Selecting from crystals of space group P-3m1 that contain nickel by transverse speed of sound

Search over 10 crystals of space group P-3m1 that contain nickel for a transverse speed of sound of 3.115 km/s, within 0.050 km/s. One PBEsol calculation per candidate, run in VASP.

Each candidate's volume per atom is already known from earlier calculations, as listed below.

| candidate | volume per atom (Å³) |
|---|---|
| Sc2Al3Ni | 16.3 |
| Al3Fe2Ni | 11.5 |
| Al2InNi3 | 12.9 |
| FeNiSe2 | 14.3 |
| NiPdSn2 | 18.2 |
| NiRh2 | 12.6 |
| Ni2Pd | 12.0 |
| Al3FeNi2 | 11.6 |
| Al2Ni | 13.5 |
| NiCu2Ag | 12.6 |

The choice of candidates follows a trend seen earlier for crystals of space group P-3m1 that contain nickel. Those with a larger volume per atom mostly have a lower transverse speed of sound.

The search starts at Al2InNi3, which gives a transverse speed of sound of 2.865 km/s. Too low. Ni2Pd, whose volume per atom is 12.0 Å³, is smaller in volume per atom and gives 2.931 km/s. To bring the value up, Al3Fe2Ni is chosen for its smaller volume per atom (11.5 Å³). Result: 4.540 km/s. Drawing a straight line through the last two results gives about 11.9 Å³ for the volume per atom. Of those left, Al3FeNi2 (11.6 Å³) is nearest: 3.085 km/s. This crystal is the one that was looked for, and the search ends.